There are 10 crystals that contain aluminium to choose from, and the aim is a formation energy of -0.48 eV/atom, within 0.10 eV/atom. Each candidate's formation energy is computed separately at the PBEsol level in GPAW.

Earlier calculations give the mean nearest-neighbour distance of each candidate, as listed in the table below.

```
candidate           mean nearest-neighbour distance (Å)
MgHfAl2O6 (R32)                                  1.9109
Nb3Al2W3 (R32)                                   2.5919
Li2Al3Ag3 (Pmmm)                                 2.6680
Al2GaAsP2 (P3m1)                                 2.3891
Al2GaCu2 (P3m1)                                  2.4641
HfAl2PbO6 (R32)                                  1.9726
CaZrAl2O6 (P4/mmm)                               1.9708
TiAl (Pnma)                                      2.7111
YAlN2 (P3m1)                                     1.9929
AlIn2P3 (P3m1)                                   2.4489
```

In earlier results for crystals that contain aluminium, the mean nearest-neighbour distances and formation energies have mostly risen together, a larger mean nearest-neighbour distance usually meaning a higher formation energy. The selection follows this pattern.

We begin with CaZrAl2O6, which gives -2.99 eV/atom. As the result falls short of the target, the next candidate should have a larger mean nearest-neighbour distance. Li2Al3Ag3, with 2.6680 Å, yields -0.19 eV/atom. A linear estimate places the target at a mean nearest-neighbour distance of about 2.5958 Å, and the remaining candidate nearest to it is Nb3Al2W3, whose mean nearest-neighbour distance is 2.5919 Å. Its result is -0.12 eV/atom. That Nb3Al2W3 moves the result away from the target indicates that the mean nearest-neighbour distance is only a partial guide. The search is continued. Being too high, the result points towards a smaller mean nearest-neighbour distance. The choice falls on Al2GaCu2 (2.4641 Å), which gives -0.13 eV/atom. As the result exceeds the target, the next candidate should have a smaller mean nearest-neighbour distance. Al2GaAsP2, with 2.3891 Å, yields -0.47 eV/atom. This is the crystal that was looked for, and no further candidates need be examined.